PBE calculations in CP2K are used to find, among 10 crystals that contain scandium, one with a density of states near the Fermi level of 1.01 states/eV per atom. A result within 0.04 states/eV per atom counts as a match. Candidates are calculated one by one. The table lists the volume per atom of each candidate, taken from earlier calculations.

| candidate | structure | volume per atom (Å³) |
|---|---|---|
| YSc2AlO6 | P4/mmm | 13.1 |
| LaScSi | I4/mmm | 25.6 |
| Sc4Te2Se | R-3m | 24.6 |
| ScTaAl2 | Pmn2_1 | 18.7 |
| Sc2PC2 | I4/mmm | 12.8 |
| Sc2InNi2 | P4/mbm | 17.3 |
| Sc4Al3Ru | Im-3m | 18.6 |
| SrSc2NbO6 | R32 | 13.1 |
| ScTiH4 | R-3m | 8.0 |
| LaScSn | I4/mmm | 30.0 |

Among crystals that contain scandium, those with a larger volume per atom mostly have a higher density of states near the Fermi level. The search uses this as a guide. The first candidate is ScTaAl2. Its density of states near the Fermi level comes out at 0.64 states/eV per atom. This is too low. A crystal with a larger volume per atom is next: Sc4Te2Se, with 24.6 Å³. It gives 1.02 states/eV per atom. That is close enough to 1.01 states/eV per atom. This crystal is the one looked for.